Which of 12 films that contain titanium has a work function of 4.450 eV, within 0.040 eV? The work function is calculated with PBE in Quantum ESPRESSO 7.5 for one candidate at a time.

Earlier calculations provide the mean nearest-neighbour distance for every candidate, as collected in the following table.

| candidate | crystal structure | film | mean nearest-neighbour distance (Å) |
|---|---|---|---|
| TiC(110) | rock salt | 15.3 Å | 2.124 |
| Ti4InSbC2(11-20) | P-6m2 | 8.0 Å | 2.272 |
| TiNiGe(010) | Pnma | 3.8 Å | 2.385 |
| TiMoC(11-20) | P3m1 | 7.5 Å | 2.057 |
| TiMo(100) | Cmmm | 6.3 Å | 2.583 |
| TiPtSi2(100) | Pmn2_1 | 5.4 Å | 2.475 |
| ZrTiCrN3(010) | Imm2 | 4.4 Å | 2.093 |
| Ti2CoNiSi2(100) | Pmn2_1 | 5.5 Å | 2.377 |
| TiW4(0001) | R-3m | 13.8 Å | 2.649 |
| Ti3Sn(111) | Cu3Au type | 4.8 Å | 2.759 |
| Ti2CN(11-20) | P-3m1 | 9.0 Å | 2.054 |
| ZrTiN2(11-20) | P-6m2 | 4.6 Å | 2.021 |

Since earlier results for films that contain titanium show a larger mean nearest-neighbour distance mostly going with a larger work function, the candidates are chosen accordingly.

1. Calculated first, TiNiGe(010) gives 4.370 eV.
2. Since the result is too low, the next candidate has a larger mean nearest-neighbour distance. This is TiPtSi2(100), at 2.475 Å, and it gives 4.435 eV.

The crystal thus meets the target within the tolerance, and the search ended.